This search looks for the strain along [110] under uniaxial stress that brings the phonon-limited electron mobility at 300 K along the stress of InP (zinc blende) to 3610.91 cm²/(V s), within 20.00 cm²/(V s), using PBEsol in Quantum ESPRESSO 7.5. The mobility also draws on other calculations: HSE06 bands from VASP, and GGA electron–phonon couplings from Quantum ESPRESSO. The settings open to us are limited to -2.4, -1.2, 0, +1.2 and +2.4 %.

A first calculation at 0 % yields 3694.81 cm²/(V s). The result lies above the target, so a second run at −2.4 % is needed to find the direction. It gives 3519.23 cm²/(V s). A straight line through the last two runs reaches the target at about −1.1 %. The nearest available setting is −1.2 %, which gives 3620.97 cm²/(V s). This is within the tolerance, so the search ends.